This protocol describes a search for the strain along [110] under uniaxial stress at which the uniaxial stress of Si (diamond) equals -1.4 GPa within 0.3 GPa. All runs use PBEsol in Quantum ESPRESSO. No settings other than -2, -1, +1 and +2 % can be used for a run.

The starting point is +2 %, with a result of 3.0 GPa. Known from physics: more stretching needs more tensile stress. With the current value too high, the search moves to +1 % and obtains 1.5 GPa.

Drawing a straight line through the last two results, we expect the target near -0.9 %. The closest setting we can use is -1 %. It gives -1.6 GPa. With this, the target of -1.4 GPa is met within the tolerance, and the search stops.